In this exercise, we search 11 films that contain barium for one with an ionisation energy of 6.514 eV, to within 0.100 eV. Each candidate is calculated separately with PBEsol in VASP.

The table below lists the band gap for each candidate, taken from earlier calculations.

| candidate | crystal structure | film | band gap (eV) |
|---|---|---|---|
| BaSrHf2O6(100) | I-42m | 5.8 Å | 3.6 |
| BaO2(110) | I4/mmm | 13.3 Å | 2.2 |
| BaSrCuO3(010) | Imm2 | 8.1 Å | 0.7 |
| BaSe(001) | rock salt | 6.6 Å | 2.0 |
| BaAgBi(11-20) | P6_3/mmc | 9.8 Å | 0.3 |
| Ba2ICl3(001) | – | 9 Å, I at the surface | 4.3 |
| BaSeO3(010) | P2_1/m | 5.6 Å | 4.4 |
| BaSrSnO4(001) | – | 13 Å, Sr at the surface | 2.6 |
| Ba2PtH6(110) | Cmce | 10.9 Å | 2.0 |
| Ba3In2O6(101) | I4/mmm | 12.3 Å | 1.0 |
| Ba2CdAs2(100) | Cmc2_1 | 6.8 Å | 0.6 |

Earlier results for films that contain barium show that those with a larger band gap mostly have a higher ionisation energy. We use this to guide the choice.

1. The first candidate is BaAgBi(11-20), and its ionisation energy comes out as 3.538 eV.
2. Since we are below the target, we move to a larger band gap and try Ba2ICl3(001), with a band gap of 4.3 eV. This gives 6.463 eV.

This lies within the tolerance of the target, so we have found our crystal.